A Debye temperature of 797 K, within 10 K, was sought among 10 crystals of space group C2/m that contain oxygen by calculating one candidate at a time with PBEsol in VASP.

The following table gives the known mean atomic mass of every candidate.

| candidate | mean atomic mass (u) |
|---|---|
| Mg4ZnO5 | 24 |
| ScAlCu2O4 | 33 |
| ScInCu2O4 | 44 |
| ScGaCu2O4 | 38 |
| AlInCu2O4 | 42 |
| Sr2PtSeO6 | 55 |
| Ba2Cu2O3 | 64 |
| InCu3Rh2O6 | 51 |
| TiMoN2O2 | 34 |
| AlInO3 | 38 |

The selection was guided by earlier results for crystals of space group C2/m that contain oxygen, in which a higher mean atomic mass is mostly accompanied by a lower Debye temperature.

The calculation for Sr2PtSeO6, taken first, gave 303 K.

This result is too low, so a candidate with a lower mean atomic mass was taken next: Mg4ZnO5, with a mean atomic mass of 24 u. It gave 799 K.

With this, the sought crystal was found after two runs in total.